### How the mean nearest-neighbour distance of LiCl (rock salt) depends on share of Cl replaced by Br: status of the search

My target is a mean nearest-neighbour distance of 2.515 Å for LiCl (rock salt), with a tolerance of 0.009 Å. I vary the share of Cl replaced by Br and calculate each setting with PET-OMat-S+D3(BJ) in UPET 0.3.1. Runs are possible only at 0, 25, 50, 75 and 100 %, so the answer has to come from these settings.

At 100 % I get 2.688 Å.

Since the first value, taken at one end of the available settings, was too high, the remaining candidates all lie on a single side. Next comes 75 %, and it gives 2.650 Å.

I kept going in the same direction, to 25 %, since the last step was not large enough. This gave 2.564 Å.

The result is still short of the target, so I went further, to 0 %. The result there is 2.513 Å.

With that, the target of 2.515 Å is met within the tolerance, after four runs in total.

Interpolated between my runs, a value of exactly 2.515 Å corresponds to roughly 1.0 %.